Which strain along [010] under uniaxial stress brings the volume per atom of HfGe3O8 (Immm) to 10.281 Å³, give or take 0.010 Å³? Runs with PBEsol in VASP settle it. The available runs cover -1.5, -0.75, 0, +0.75 and +1.5 % and nothing in between.

A first run at 0 % returns 10.227 Å³.

The value so far is too low. Since stretching a crystal usually gives it more volume, the next setting to try is +1.5 %, which gives 10.326 Å³.

Drawing a straight line through the last two points puts the target near +0.82 %. The closest setting we can use is +0.75 %, and it yields 10.276 Å³.

The value meets the target of 10.281 Å³ within the tolerance. The search is complete after three runs.